The task: find the strain along [1-100] under uniaxial stress at which Bi (R-3m) has a minimum optical phonon frequency of 77.55 cm⁻¹, give or take 1.00 cm⁻¹. Calculations with BEEF-vdW, run in VASP, will answer it. You cannot pick any value you like here. Runs are possible at -1.5, 0, +1.5 and +3 %, and at no other settings.

The first calculation, at 0 %, gives 81.93 cm⁻¹. Too high so far. One run is not enough to tell the direction, so the next calculation is at +1.5 %, giving 76.95 cm⁻¹. We are now within the tolerance, which ends the search after two runs.